The task is to find the biaxial strain in the plane normal to [001] that brings the pressure of P (black phosphorus) to -0.4 GPa within 0.1 GPa. I use PBE+D3(BJ) in the unnamed code for each run. Only the following settings can be computed: -2.64, -2.56, -0.56, +0.48, +1, +1.93 and +2.3 %.

I start at +2.3 %, which gives -1.5 GPa.

+1.93 % is the next setting I try, because the value is too low and stretching a crystal lowers the pressure in it. It yields -1.3 GPa.

The straight line through the last two runs crosses the target at about +0.265 %. I therefore calculate at +0.48 %, the nearest setting, which yields -0.4 GPa.

I am now within the tolerance of the target and stop after three runs.